At which biaxial strain in the (001) plane does the mean nearest-neighbour distance of YHfC4 (Pmmm) come to 1.887 Å, within 0.001 Å? Calculations with PBEsol, carried out in VASP, are used to answer this. Runs are possible at -1, -0.5, 0, +0.5 and +1 %, and at no intermediate or other setting.

The initial calculation at -0.5 % yields 1.885 Å.

The result so far is too low, and since stretching a crystal usually moves its atoms apart, the setting +0.5 % is the appropriate next step. It gives 1.890 Å.

The straight line through the two most recent results meets the target at roughly -0.10 %. At 0 %, the nearest setting available, the result is 1.887 Å.

This is within the tolerance, and the search ends here.